Finding the biaxial strain in the (001) plane at which TaNb3O8 (Pmmm) reaches a target mean nearest-neighbour distance

We sought the biaxial strain in the (001) plane at which the mean nearest-neighbour distance of TaNb3O8 (Pmmm) reaches 2.0192 Å, within 0.0008 Å, using PBEsol calculations in VASP. Within this study, runs can be made at 0, +0.5, +1 and +1.5 % and at no other setting.

At 0 %, the initial calculation yields 2.0123 Å. At this stage the result was too low. It is known that stretching a crystal usually moves its atoms apart, so +1 % was chosen next, giving 2.0249 Å. From a straight line through the two most recent points, the target lies at roughly +0.55 %. At +0.5 %, the closest setting available, we obtain 2.0189 Å. Since this result is within the tolerance, no further runs were needed. In total, the search took three runs.